Using PET-MAD-S 1.6 in UPET 0.3.1, we looked for the biaxial strain in the (001) plane at which the density of Al2Ga2SiO8 (C2/m) comes to 4.462 g/cm³, allowing a deviation of 0.010 g/cm³. Calculations are available only at -1.6, -0.8, 0, +0.8 and +1.6 %, so the answer is limited to these settings.

Starting at +1.6 %, we obtain 4.418 g/cm³. It is known that stretching a crystal usually lowers its density. As the value so far is too low, the search turned to +0.8 %, where the result was 4.468 g/cm³. That is close enough to the target, 4.462 g/cm³, and the search stops here after two runs.